**A search of crystals with the rock-salt structure for a given band gap**

Out of 12 crystals with the rock-salt structure we seek one whose band gap is 2.94 eV to within 0.30 eV, computing the band gap for one candidate at a time with rSCAN in Quantum ESPRESSO. The geometries come from a prior relaxation with r2SCAN, a method other than the one used for the properties. The following table lists the candidates with their mean atomic mass, which is known beforehand.

| candidate | mean atomic mass (u) |
|---|---|
| KF | 29 |
| MgO | 20 |
| LiCl | 21 |
| SrO | 52 |
| AgF | 63 |
| CaS | 36 |
| CuO | 40 |
| BP | 21 |
| LiF | 13 |
| NbS | 62 |
| AgBr | 94 |
| AgCl | 72 |

In earlier results for crystals with the rock-salt structure, those with a higher mean atomic mass mostly had a smaller band gap. This trend is used to decide which candidate to try next.

The first candidate is NbS, with a band gap of 0.00 eV.

The result lies below the target, which points to a lower mean atomic mass. The next candidate is CuO, with 40 u, and it gives 0.00 eV.

Because the last result falls short of the target, MgO is taken next for its lower mean atomic mass of 20 u. Its result is 5.62 eV.

From the last two points, a straight line suggests a mean atomic mass of about 30 u. Among those left, KF is closest at 29 u. Its result is 6.83 eV.

The result for KF moved away from the target, against the rule of thumb, so the mean atomic mass is not all that counts. The search continues. Since the value is too high, the next crystal should have a higher mean atomic mass. The choice is CaS, at 36 u, and it yields 2.85 eV.

The result matches the target of 2.94 eV within the tolerance, and this crystal is the one sought. The search ends after five runs.